## Selecting among crystals of three elements by density

Task: find which of 12 crystals of three elements has a density of 4.14 g/cm³, within 0.20 g/cm³. Density is calculated one candidate at a time with SevenNet-l3i5 in SevenNet. Each candidate's mean atomic mass is known in advance:

| candidate | structure | mean atomic mass (u) |
|---|---|---|
| Ti2AlRu | P4/mmm | 56 |
| La3LuO6 | Pm | 69 |
| ZnIn2Te4 | I-4 | 115 |
| Si8Ge3Sn | P3m1 | 47 |
| SrTaO3 | cubic perovskite | 63 |
| Co3Ni5Si8 | Pm | 43 |
| Zr3HfS8 | Amm2 | 59 |
| ZrTiO4 | I-4m2 | 34 |
| Co3Pt3Mo2 | P-4m2 | 119 |
| In5Ni6Pd | Imm2 | 86 |
| AlFeO3 | R-3 | 26 |
| Cu2AgSn2 | P3m1 | 94 |

Earlier results for crystals of three elements show that those with a higher mean atomic mass mostly have a higher density. This guides the choice of the next candidate. The first candidate is Cu2AgSn2, with a density of 8.20 g/cm³. The result is above target. Next is Ti2AlRu, with a lower mean atomic mass of 56 u, giving 6.09 g/cm³. The value is too high. ZrTiO4, whose mean atomic mass is lower at 34 u, gives 4.22 g/cm³. With this result inside the tolerance, this crystal is the answer. The search ends.